Calculations with PET-MAD-S 1.6 in UPET 0.3.1 are used to find a strain along [11-20] under uniaxial stress for Ti3Nb3Al2C4 (P3m1). At that setting, the uniaxial stress should equal -6.712 GPa within 0.600 GPa. The choice of setting is limited. A run can be made at -2, -1, +1 and +2 % only.

The first setting is -1 %. It gives -3.271 GPa.

So far the result is too high. It is known that more stretching needs more tensile stress. The search therefore moves to -2 %. The value there is -6.729 GPa.

This lies within the tolerance of the target, so the search ends.